Minimum direct gap of GaInP2 (R3m) as a function of biaxial strain in the (0001) plane

We search for the biaxial strain in the (0001) plane that brings the minimum direct gap of GaInP2 (R3m) to 1.179 eV within 0.020 eV, using GLLB-SC in GPAW. These calculations use structures previously relaxed with PBEsol. We can run calculations only at -1.5, 0, +1.5 and +3 %.

A first calculation at 0 % returns 1.485 eV.
That lies above the target. One run cannot show which way to move, so the next run goes to −1.5 % and gives 1.593 eV.
A linear estimate from the last two results points to roughly +4.3 %, so the next run goes to +3 %, the closest available setting, and returns 1.171 eV.
This is close enough to 1.179 eV to meet the tolerance, so no further runs follow.